The question addressed here was at which biaxial strain in the (010) plane the volume per atom of In5As3P2 (Imm2) would equal 27.89 Å³ to within 0.06 Å³. It was answered with PBE calculations in the unnamed plane-wave code. The grid of settings comprised -1, 0, +1 and +2 % only.

At +2 %, the initial calculation yielded 29.07 Å³.

The result was too high. It is known that stretching a crystal usually gives it more volume. The search therefore moved to 0 %, and this run gave 28.29 Å³.

A straight line through the last two runs reached the target at about -1.0 %. The nearest available setting was -1 %, which gave 27.92 Å³.

This lay close enough to the target of 27.89 Å³, and the search stopped after three runs.